**MgZnO2 (P-6m2): search over biaxial strain in the (0001) plane for a target volume per atom**

Using LDA in GPAW, I vary the biaxial strain in the (0001) plane until the volume per atom of MgZnO2 (P-6m2) is 10.725 Å³ to within 0.020 Å³. My runs have to be done at one of -2, -1, 0, +1 and +2 %.

At +1 % the result is 10.845 Å³. Result is too high. From physics, stretching a crystal usually gives it more volume. Next I ran −1 %, and it gave 10.607 Å³. The last two runs, joined by a straight line, point to about 0.0 %. The closest I can take is 0 %, which gives 10.724 Å³. That matches 10.725 Å³ within tolerance. Done.

I list every run so far below, in the order in which it was made.

| strain (%) | volume per atom (Å³) |
|---|---|
| 1 | 10.845 |
| −1 | 10.607 |
| 0 | 10.724 |